## Finding the right strain along [11-20] under uniaxial stress for the transverse strain of Ga6In2Se5S3 (P3m1)

The transverse strain of Ga6In2Se5S3 (P3m1) should come to -0.43 %, within 0.04 %. The question is which strain along [11-20] under uniaxial stress achieves this, and SevenNet-0+D3(BJ) calculations in SevenNet settle it. The calculations could be run only at -1.6, -0.8, +0.8 and +1.6 %.

At -1.6 %, the first calculation yields 0.41 %. The result is too high. Basic physics says that a crystal that is stretched in one direction usually shrinks across it. This makes +0.8 % the sensible next setting. It returns -0.21 %. Drawing a straight line through the last two results points to about +1.65 %. The closest setting we can use is +1.6 %. It gives -0.44 %. It lies within the tolerance of the target. No further run is needed.